Determination of the biaxial strain in the (001) plane that yields a prescribed in-plane stress in Ta2NbWO8 (Imm2)

The aim is an in-plane stress of -7.0 GPa for Ta2NbWO8 (Imm2), with a tolerance of 0.7 GPa. The required biaxial strain in the (001) plane is located by a series of PET-MAD-S 1.6 calculations in UPET 0.3.1. The settings considered here are restricted to -1.6, -0.8, +0.8 and +1.6 %.

Starting at +0.8 %, the calculation gives 3.3 GPa. It is known that more stretching needs more tensile stress. With the current value too high, the calculation was therefore repeated at -1.6 %, which yielded -6.6 GPa. This lies within the tolerance, and the search was concluded after two runs.